**Choosing the pressure that gives HfO2 (P2_1/c) its target band gap**

Which pressure gives HfO2 (P2_1/c) a band gap of 6.28 eV, within 0.02 eV? Runs with HSE06@PBE in GPAW settle this. The geometries used here come from relaxations with PBEsol. The runs are restricted to 0, 3, 6 and 9 GPa, and no other settings are available.

The first run, at 6 GPa, gives 6.11 eV.

The value is below the target. With a single run the direction is unknown, so we try 9 GPa, which gives 6.27 eV. The result agrees with the target of 6.28 eV within the tolerance, so no further runs are needed.